Using the chgnet package at the CHGNet 0.3.0 level, we searched for the biaxial strain in the (001) plane giving GaIn3N4 (Cm) a strain normal to the plane of -1.5 %, within 0.3 %. We can carry out calculations at -2.4, -1.2, +1.2 and +2.4 %, and at no other settings.

A first calculation at +2.4 % yields -2.9 %. So far the result is too low, and a crystal that is stretched in a plane usually gets thinner across it. That points to -1.2 %, which gives 1.5 %.

A straight line through the last two runs reaches the target at about +1.3 %. The nearest available setting is +1.2 %, which gives -1.4 %. That meets the tolerance, and the search finishes after three runs.